Searching crystals that contain indium for a chosen band gap

The aim is to find, among 11 crystals that contain indium, one with a band gap of 2.84 eV, within 0.10 eV. Candidates are calculated one after another with r2SCAN in VASP 6.6.1. Before these calculations, the structures had been relaxed with PBE.

For each candidate, the mean atomic mass is already available:

```
candidate  structure  mean atomic mass (u)
InAu2Sn        F-43m                   157
GaInN2        Pna2_1                    53
InBP2            R3m                    47
In4Sb2AsP      P-42m                   101
InBiO3          Pnma                    74
InPdSn          P3m1                   113
In2BAs2N        P3m1                    67
Sc2InBN4          Cm                    34
In6Sb5P        P-4m2                   111
TaVIn2O8        Amm2                    49
AlInCu2O4      P-31m                    42
```

In crystals that contain indium, as earlier results show, the band gap mostly falls as the mean atomic mass rises: a higher mean atomic mass goes with a smaller band gap. This guides the search.

The first calculation, for InAu2Sn, gives 0.00 eV. Too low. The search moves to a lower mean atomic mass and takes InBiO3 (74 u). Its result is 2.83 eV. That settles it: this is the crystal that was looked for.